Which of these 12 crystals of space group R-3m has a maximum zone-centre phonon frequency without LO shift of 787.3 cm⁻¹, within 20.0 cm⁻¹? We find out by calculating one candidate after another with PBEsol in VASP 6.6.1.

Known mean nearest-neighbour distances of the candidates, from earlier calculations:

```
candidate   mean nearest-neighbour distance (Å)
Cs2CdSe2O6                                 2.05
PbSnS2                                     2.89
LiAgH2                                     1.75
Ba2NCl                                     2.89
Mn2SeS                                     2.54
Na2Li2SeO                                  2.40
Bi4S3                                      2.87
Na2Li2TeO                                  2.47
ZrMoSi2                                    2.53
AlCuSe2                                    2.32
Na2Li2SO                                   2.36
YScGa2N4                                   2.21
```

The choice is guided by earlier results for crystals of space group R-3m, in which a larger mean nearest-neighbour distance mostly meant a lower maximum zone-centre phonon frequency without LO shift.

Bi4S3 first. Its maximum zone-centre phonon frequency without LO shift is 235.4 cm⁻¹.

Since that is too low, we pick a crystal with a smaller mean nearest-neighbour distance, namely Na2Li2SeO at 2.40 Å. It gives 429.7 cm⁻¹.

Below target. Next is Cs2CdSe2O6, with a smaller mean nearest-neighbour distance of 2.05 Å. Result: 778.7 cm⁻¹.

This is the crystal that was sought, with a value matching 787.3 cm⁻¹.